### Which of the crystals that contain nitrogen has the wanted Fermi velocity

Using MS2 in GPAW 26.7.0, I went through 10 crystals that contain nitrogen one at a time to find one with a Fermi velocity of 7.364 ×10⁵ m/s, allowing 0.300 ×10⁵ m/s. Values of mean nearest-neighbour distance for all candidates were available from earlier calculations, as follows:

```
candidate  structure  mean nearest-neighbour distance (Å)
HfN        rock salt                               2.2544
WN           WC type                               2.1845
RuWCN           Pmm2                               2.1581
VN         rock salt                               2.0560
MoN          WC type                               2.1738
ZrN        rock salt                               2.2832
NbN        rock salt                               2.1952
TiN          WC type                               2.1472
BN           WC type                               1.7993
TiN        rock salt                               2.1170
```

Among crystals that contain nitrogen, earlier results showed mean nearest-neighbour distance and Fermi velocity mostly rising together: a larger mean nearest-neighbour distance usually meant a higher Fermi velocity. This guided the choice.

I started with VN, which gave 4.375 ×10⁵ m/s. The result fell short, so the next pick was NbN, which has a larger mean nearest-neighbour distance (2.1952 Å). That gave 9.118 ×10⁵ m/s. From a linear estimate based on the last two results, the target corresponded to a mean nearest-neighbour distance of roughly 2.1437 Å. The closest remaining candidate was TiN (WC type), at 2.1472 Å, which gave 2.952 ×10⁵ m/s. A straight line through the last two results put the target at a mean nearest-neighbour distance of about 2.1815 Å. Of the crystals left, WN came nearest (2.1845 Å), and it gave 7.270 ×10⁵ m/s. That matched the target of 7.364 ×10⁵ m/s within the tolerance, which made this crystal the answer.